Finding a target effective hole mass among crystals of space group Imm2 that contain antimony

Among 10 crystals of space group Imm2 that contain antimony, the question is which has an effective hole mass of 0.082 mₑ, within 0.010 mₑ. To answer it, candidates are calculated in turn with LDA in CP2K. Previous calculations provide the band gap of each candidate. They are listed in the table below.

| candidate | band gap (eV) |
|---|---|
| Al2GaIn2Sb5 | 0.430 |
| AlGa6Sb7 | 0.311 |
| Al3Sb2As | 1.052 |
| ScPb2SbO6 | 2.657 |
| Ga5SbAs2P2 | 0.449 |
| Al4InSbAs4 | 0.937 |
| AlGa2Sb3 | 0.591 |
| Sc2Al2GaSb5 | 0.721 |
| B3Sb2As | 0.746 |
| AlGa2SbP2 | 0.706 |

For crystals of space group Imm2 that contain antimony, previous results suggest a simple guide: where the band gap is larger, the effective hole mass is mostly larger as well. The candidates are picked with this in mind. We begin with Sc2Al2GaSb5. Its effective hole mass comes out as 0.350 mₑ. The value is too high. A smaller band gap should help, so AlGa6Sb7 (0.311 eV) is next. Its result is 0.050 mₑ. A linear estimate from the last two results places the target near a band gap of 0.355 eV. The closest remaining candidate is Al2GaIn2Sb5, at 0.430 eV. It gives 0.074 mₑ. This crystal is the one that was looked for, so the search ends here.